## Share of Ge replaced by Si and the volume per atom of LiFe6Ge4 (R-3m): locating a target value

The task is to find the share of Ge replaced by Si at which LiFe6Ge4 (R-3m) has a volume per atom of 12.3 Å³. A deviation of 0.1 Å³ is allowed. Each run is a calculation with PET-OMat-S, done in UPET. Calculations are available only at 0, 25, 50, 75 and 100 %.

The first setting is 0 %. The value there is 12.9 Å³. Since the first run sits at the end of the range and gives a value that is too high, only one direction is open. We try 50 %. This gives 12.3 Å³. The target of 12.3 Å³ is reached within the tolerance. The search ends after two runs.